**Sheets that contain molybdenum: screening for a given electron affinity**

Among 13 sheets that contain molybdenum, I wanted one with an electron affinity of 4.009 eV, to within 0.080 eV. The electron affinity was calculated with PBE in VASP 6.6.1 for one candidate at a time.

For each candidate, the mean nearest-neighbour distance from earlier calculations is as follows.

| candidate | mean nearest-neighbour distance (Å) |
|---|---|
| W3MoS8 | 2.417 |
| HfMoSnS6 | 2.471 |
| TiMoTe2Se2 | 2.599 |
| Mo3Te2Se4 | 2.587 |
| ZrMo2O8 | 1.793 |
| Hg2MoO4 | 1.920 |
| ZrMoS4 | 2.460 |
| WMoTe2S2 | 2.543 |
| MoO2 | 2.041 |
| WMoTe2Se2 | 2.612 |
| WMoO4 | 2.041 |
| MoBr2O2 | 2.032 |
| CrMoGe2Se6 | 2.450 |

For sheets that contain molybdenum, earlier results point to a pattern: a larger mean nearest-neighbour distance usually comes with a smaller electron affinity. That is what I went by here.

For MoO2, the first one I calculated, the electron affinity is 5.771 eV. Too high. I moved to WMoTe2Se2, whose mean nearest-neighbour distance is larger at 2.612 Å, and got 3.656 eV. Linear estimate: mean nearest-neighbour distance of about 2.517 Å. Nearest candidate left: WMoTe2S2 (2.543 Å), result 3.679 eV. To bring the value up I chose W3MoS8, with a smaller mean nearest-neighbour distance (2.417 Å). It gives 3.999 eV. That matches the target of 4.009 eV within the tolerance, so this crystal is the one, found after four runs.